Take Ga2In2SbP3 (Amm2). We change its biaxial strain in the (010) plane until the volume per atom is 26.127 Å³, within 0.050 Å³. The calculations are MACE-MPA-0, done in MACE. Nothing between the listed points is computed. The available settings are 0, +1, +2 and +3 %.

The first run is at +3 %. It gives 26.798 Å³. The value came out too high. What we know is that stretching a crystal usually gives it more volume. So +2 % is the sensible next step. It gives 26.446 Å³. Use the last two points for a linear estimate. That gives about +1.1 %. The available setting nearest to it is +1 %, with 26.108 Å³. That result falls inside the tolerance. The search ends here, with three runs in total.